Biaxial strain in the (111) plane required for a given mean nearest-neighbour distance of AlAs (zinc blende)

The aim is to find the biaxial strain in the (111) plane at which the mean nearest-neighbour distance of AlAs (zinc blende) reaches 2.4498 Å, within 0.0030 Å. This is determined by calculations with MACE-MPA-0+D3(BJ) in MACE 0.3.16. The runs are restricted to the settings -2, -1, 0, +1 and +2 %.

The first run, at 0 %, gave 2.4544 Å. As the result is too high and stretching a crystal usually moves its atoms apart, the search was moved accordingly. With -2 %, 2.4300 Å was obtained.

With the target between the values at -2 % and 0 %, an intermediate setting of -1 % was chosen. This yielded 2.4418 Å. Between -1 % and 0 %, two adjacent settings, the target of 2.4498 Å is crossed, but neither result is close enough to it. The nearest value is 2.4544 Å, for 0 %. By linear interpolation, the target would be reached at about -0.4 %.

The following table collects every run described in this section, ordered as they were made.

| strain (%) | mean nearest-neighbour distance (Å) |
|---|---|
| 0 | 2.4544 |
| -2 | 2.4300 |
| -1 | 2.4418 |